For a set of 12 crystals that contain oxygen, a candidate with a mean nearest-neighbour distance of 2.0838 Å, within 0.0100 Å, was sought. The calculations were performed with SIESTA 5.4.2 and PW91, one candidate at a time. The mean atomic mass of each candidate, which is already known, is listed in the following table.

| candidate | structure | mean atomic mass (u) |
|---|---|---|
| BaZr2SnO6 | Pmm2 | 53.45 |
| LiLaTi2O6 | P4/mmm | 33.76 |
| BaSrH3NO6 | P-6 | 28.16 |
| Sc2TiBiO6 | R32 | 44.28 |
| Y2O3 | P-3m1 | 45.16 |
| LiYTi2O6 | Pmn2_1 | 28.76 |
| Ba3Hf2SnO9 | P-3m1 | 68.78 |
| LiIO3 | P6_3 | 36.37 |
| Ba2ZrSnO6 | P4/mmm | 58.06 |
| HfO2 | P2_1/c | 70.16 |
| Mg3ZnO4 | P4/mmm | 25.29 |
| Sr2ScVO6 | I4/m | 36.71 |

The choice of the next candidate was based on earlier results for crystals that contain oxygen, according to which a higher mean atomic mass is mostly accompanied by a larger mean nearest-neighbour distance.

1. The search was started with Ba2ZrSnO6, giving 2.2742 Å.
2. As the value was too high, Y2O3 was taken next because of its lower mean atomic mass of 45.16 u. A value of 2.2826 Å was obtained.
3. The value for Y2O3 runs against the assumed trend and lies further from the target, which shows that more than the mean atomic mass is involved. Further candidates were considered. A crystal with a lower mean atomic mass was required, since the result was too high. For LiLaTi2O6, with 33.76 u, the calculation yielded 2.0925 Å.

Since this result lies within the tolerance, the search was concluded with this crystal.